Here the question is which of 9 crystals of space group Pm-3m reaches an elastic constant C44 of 12 GPa within 3 GPa, answered by calculating one candidate at a time with PET-OMat-S in UPET.

For reference, the table below lists the mean nearest-neighbour distance of all candidates, taken from earlier calculations.

```
candidate  mean nearest-neighbour distance (Å)
Co4N                                    2.0135
Hf3InN4                                 2.2945
Bi                                      3.2790
K3SF                                    2.7587
ZnIr3N                                  2.2094
CdIr3N                                  2.2472
HgIr3N                                  2.2559
SrCd3Se4                                2.9575
Fe3PdN                                  2.0963
```

Earlier results for crystals of space group Pm-3m show that those with a larger mean nearest-neighbour distance mostly have a lower elastic constant C44. This trend guided the choice of candidates.

For SrCd3Se4, the first candidate, the result is 22 GPa.

As the value is above the target, Bi is chosen next for its larger mean nearest-neighbour distance of 3.2790 Å, and it gives 10 GPa.

This crystal is therefore the one sought, and the search ends here.